# Solution: choosing one of the crystals that contain nitrogen by its maximum zone-centre phonon frequency without LO shift

The task is to pick from 12 crystals that contain nitrogen one whose maximum zone-centre phonon frequency without LO shift is 1314 cm⁻¹, to within 20 cm⁻¹. I run PET-MAD-S 1.6 calculations in UPET for one candidate after another.

The mean atomic mass of each candidate is already known and listed below.

```
candidate         mean atomic mass (u)
Al6PN5 (P3m1)                    21.91
Hf2N2O (I4/mmm)                  80.20
Sc5PN4 (I4/m)                    31.18
HfNbVN3 (Imm2)                   60.73
TiSi4GeN8 (Pm)                   24.64
Zr2As3S12N (Pm)                  44.77
Ir2N (P6_3/mmc)                 132.82
Ta2WN3 (P-6m2)                   97.96
Ga4SbAs4N (R3m)                  71.43
Al3BN4 (Pmm2)                    18.47
ScGaN2 (R-3m)                    35.67
Li2SiN2 (I4/mmm)                 14.00
```

Among crystals that contain nitrogen, a higher mean atomic mass has mostly gone with a lower maximum zone-centre phonon frequency without LO shift in earlier results, and this guides my choice. My first choice is ScGaN2, which gives 674 cm⁻¹. To bring the value up I need a lower mean atomic mass, so I calculate Li2SiN2 (14.00 u) and find 1312 cm⁻¹. This crystal is the answer, and I need no further candidates.